One candidate at a time, HSE06@PBE calculations in GPAW give the minimum direct gap of 11 crystals of space group P3m1 that contain nitrogen, with the aim of reaching 1.51 eV within 0.10 eV. Before these calculations, the structures were relaxed with PBE.

The following table lists the candidates and their mean atomic masses, which are already known.

| candidate | mean atomic mass (u) |
|---|---|
| GaAl3N4 | 25.84 |
| Al7BN8 | 19.48 |
| YAl3B2N6 | 22.96 |
| Ga3InN4 | 47.50 |
| YAl2GaN4 | 33.58 |
| Al2Ga3In3N8 | 44.98 |
| YAl3Ga2N6 | 32.78 |
| Y3Al2BN6 | 34.63 |
| Al7InN8 | 25.98 |
| YGaN2 | 46.66 |
| Ga3AlN4 | 36.52 |

Since earlier results for crystals of space group P3m1 that contain nitrogen show that those with a higher mean atomic mass mostly have a smaller minimum direct gap, the mean atomic mass of each candidate offered a guide to where its minimum direct gap would lie.

The first candidate is YAl2GaN4, and its minimum direct gap comes out as 3.24 eV.

With the value too high, a candidate with a higher mean atomic mass follows. Ga3InN4, whose mean atomic mass is 47.50 u, gives 1.44 eV.

The crystal therefore meets the condition, and no further candidates need to be checked.